### Searching crystals that contain iodine for a wanted maximum zone-centre phonon frequency without LO shift

The task is to find which of 10 crystals that contain iodine has a maximum zone-centre phonon frequency without LO shift of 763.7 cm⁻¹, within 20.0 cm⁻¹. For this, the maximum zone-centre phonon frequency without LO shift of one candidate after another is calculated with WC, using SIESTA 5.4.2.

The table below gives the known mean atomic mass of all candidates.

```
candidate	structure	mean atomic mass (u)
Cs2LiSbI6	Fm-3m	116
Na2PIO8	P3	28
CuAuI2	P3m1	129
SrCaPI	P4/mmm	71
Cs2IBr	Heusler	118
CaMgAsI	Pmm2	67
KNaHI	P4mm	47
Cs2SnI6	Fm-3m	127
Zn2AsI	R3m	83
Na2PdI6	Fm-3m	102
```

From earlier results it is known that, for crystals that contain iodine, the maximum zone-centre phonon frequency without LO shift is mostly lower when the mean atomic mass is higher. This rule, which is limited to crystals that contain iodine, is followed here.

The first candidate is Na2PdI6, for which a maximum zone-centre phonon frequency without LO shift of 210.0 cm⁻¹ is obtained. The value is too low. The next candidate is therefore Na2PIO8, whose mean atomic mass of 28 u is lower, and 1000.5 cm⁻¹ is found for it. From the last two results, a straight line suggests a mean atomic mass of about 50 u. The candidate closest to this is KNaHI, with 47 u, and a value of 759.5 cm⁻¹ is found. This result lies within the tolerance, and the search among the crystals is stopped here after three runs.